A target formation energy among crystals of space group Pbam

The target is a formation energy of -0.94 eV/atom, with a tolerance of 0.08 eV/atom. We compute candidates from 11 crystals of space group Pbam one after the other, using PBE+U in VASP.

For each candidate we already know the mean atomic mass, given below:

| candidate | mean atomic mass (u) |
|---|---|
| Y2Fe2O5 | 41 |
| Sr3Eu2Mg2P6 | 62 |
| In4Fe2O9 | 48 |
| V4Sb2O9 | 39 |
| Sc2Cr4O9 | 29 |
| Cr2Al2Sb2O9 | 36 |
| Eu5In4Au2 | 147 |
| Eu2GaNi2 | 98 |
| GdWB4 | 64 |
| Gd2InPt2 | 164 |
| Mn4Sb2O9 | 40 |

The choice follows a trend seen in earlier results for crystals of space group Pbam. Those with a higher mean atomic mass mostly also have a higher formation energy.

1. Candidate one is Eu2GaNi2, which yields -0.18 eV/atom.
2. To lower the result, we pick Sr3Eu2Mg2P6, whose mean atomic mass is lower at 62 u. The calculation gives -0.90 eV/atom.

The result lies within the tolerance. We take this crystal as the answer and end the search.